# Finding the pressure that gives CoNiSi2 (Pmc2_1) a target mean nearest-neighbour distance

The aim is to find the pressure at which CoNiSi2 (Pmc2_1) has a mean nearest-neighbour distance of 2.2578 Å to within 0.0020 Å, using MACE-MPA-0 in MACE. We can carry out calculations at 0, 3, 6, 9 and 12 GPa, and at no other settings.

Starting at 0 GPa, we obtain 2.2820 Å.

The current value is too high. As pressure usually brings the atoms closer together, 3 GPa is the sensible next step, and it gives 2.2736 Å.

Linearly, the target should lie near 8.6 GPa. The closest setting available is 9 GPa, and it gives 2.2589 Å.

That is within the tolerance of the target, so the search stops here.